Out of 9 films that contain germanium, we wanted the one whose work function is 4.49 eV, give or take 0.01 eV. Each candidate was calculated in turn with PBEsol, using Quantum ESPRESSO.

Earlier calculations give the mean nearest-neighbour distance for every candidate, listed here:

| candidate | crystal structure | film | mean nearest-neighbour distance (Å) |
|---|---|---|---|
| CoPdGe2(100) | Pmn2_1 | 5.1 Å | 2.34 |
| NiPtGe2(100) | Pmn2_1 | 7.2 Å | 2.38 |
| NiRuGe2(100) | Pmn2_1 | 7.9 Å | 2.36 |
| Ge5Se2O8(100) | – | 11 Å, Se at the surface | 1.97 |
| NiPtSiGe(100) | Pmn2_1 | 7.0 Å | 2.33 |
| PtIrSiGe(010) | P2_1/m | 3.6 Å | 2.35 |
| AlPt2Ge3(010) | – | 12 Å, Al at the surface | 2.47 |
| AlRu2Ge2(001) | – | 7 Å, Ge at the surface | 2.57 |
| CoRuSiGe(100) | P2_1 | 4.6 Å | 2.37 |

Among films that contain germanium, a larger mean nearest-neighbour distance has mostly gone with a smaller work function in earlier results. I used that to guide the choice. The first candidate is Ge5Se2O8(100), and its work function comes out at 4.67 eV. This is more than the target, which points toward a larger mean nearest-neighbour distance. NiPtSiGe(100), with 2.33 Å, gives 4.84 eV. The result for NiPtSiGe(100) moved away from the target, against the rule of thumb, so the mean nearest-neighbour distance is not all that counts. The search goes on. Since the value is too high, the search moves to a larger mean nearest-neighbour distance. The choice is AlRu2Ge2(001) (2.57 Å), which gives 4.49 eV. This crystal is the answer, since its result is within the tolerance of the target.